I looked for the biaxial strain in the (001) plane at which YSc5InN7 (Cm) has a density of 5.37 g/cm³, allowing 0.01 g/cm³ either way, using PET-OMAD-S in UPET. Please keep in mind that the runs are restricted to -2, -1, 0, +1 and +2 %.

The calculation at +1 %, the first of the series, gave 5.22 g/cm³. With the result too low, I relied on the fact that stretching a crystal usually lowers its density. That points towards -1 %, which gave 5.37 g/cm³. As this is within the tolerance, no further runs were needed. The search took two runs in total.